## Finding the biaxial strain in the (0001) plane that gives Ta2NbCo8Mo (P3m1) a specified maximum atomic spin moment

This problem asks for the biaxial strain in the (0001) plane that brings the maximum atomic spin moment of Ta2NbCo8Mo (P3m1) to 1.268 μB, within 0.010 μB. Each run is a PBE calculation in VASP. The settings for which runs can be made are limited to 0, +0.8, +1.6 and +2.4 %. Values between or beyond these cannot be calculated.

The first run, at 0 %, gives 0.985 μB.

The first run, at the extreme setting, gave a value that was too low, which leaves only one direction open. The run at +1.6 % comes next and yields 1.197 μB.

Drawing a straight line through the last two points puts the target near +2.14 %. The next run is therefore made at +2.4 %, the nearest available setting, and gives 1.266 μB.

The result agrees with the target of 1.268 μB within the tolerance, so the search is complete after three runs.